We screen 12 point defects in crystals that contain sulfur for a change in volume per atom of 2.45 %, within 0.10 %, calculating one candidate after another with PBE+D3(BJ) in VASP 6.6.1. The table lists the distance to the site's neighbours of the candidates, taken from earlier calculations.

| candidate | crystal structure | defect | mean distance to neighbours (Å) |
|---|---|---|---|
| Al4TeSeS2 | P3m1 | Cl-doped, cell of 32 atoms | 2.628 |
| ZrHf2S6 | P-3m1 | Se-doped, cell of 36 atoms | 2.663 |
| GaIn3Se2S2 | P3m1 | 8.33% Pb | 2.781 |
| TaNbSe2S2 | P-6m2 | Sb-doped, cell of 24 atoms | 2.644 |
| MoTeS | P3m1 | 8.33% I | 2.739 |
| ZrHf2Se4S2 | Cm | As-doped, cell of 27 atoms | 2.666 |
| Sn2TeSeS2 | P3m1 | Sb-doped, −0.75% biaxial strain in the (0001) plane, cell of 24 atoms | 2.863 |
| GaIn3Se3S | P3m1 | Pb-doped, +3% biaxial strain in the (0001) plane, cell of 32 atoms | 2.859 |
| Hf2SnS6 | P-3m1 | Br-doped, cell of 36 atoms | 2.769 |
| W3MoSe4S4 | P-6m2 | 25% P | 2.417 |
| TiSnTe2S2 | P3m1 | Ga-doped, cell of 24 atoms | 2.371 |
| TiSn3SeS7 | P3m1 | Ta-doped, cell of 36 atoms | 2.468 |

Among point defects in crystals that contain sulfur, a larger distance to the site's neighbours has mostly gone with a larger change in volume per atom in earlier results. The search uses this as a guide. The search begins with Pb-doped GaIn3Se3S, at 0.86 %. The result is too low. Next is Sb-doped Sn2TeSeS2, whose distance to the site's neighbours is larger (2.863 Å), giving 2.39 %. The result is within tolerance, and the search ends with this crystal after two runs.